PBEsol calculations in the unnamed plane-wave code are used to find the pressure at which the volume per atom of ZnSnO3 (R3c) equals 10.00 Å³ to within 0.20 Å³. Runs are available at -2, -1, 0, 0.3, 0.7, 1.5, 3, 5, 7, 7.5, 10, 15, 30, 50, 75 and 100 GPa and at no other settings.

The first run, at −2 GPa, gives 11.40 Å³.

The value obtained so far is too high. Since pressure lowers the volume per atom, the next run uses 0.7 GPa, which gives 11.22 Å³.

The linear estimate from the last two runs is about 19.00 GPa. The nearest setting we can use is 15 GPa, and it gives 10.49 Å³.

Drawing a straight line through the last two points puts the target near 24.60 GPa. We run the closest available setting, 30 GPa, and obtain 9.92 Å³.

With this result inside the tolerance, we stop after four runs.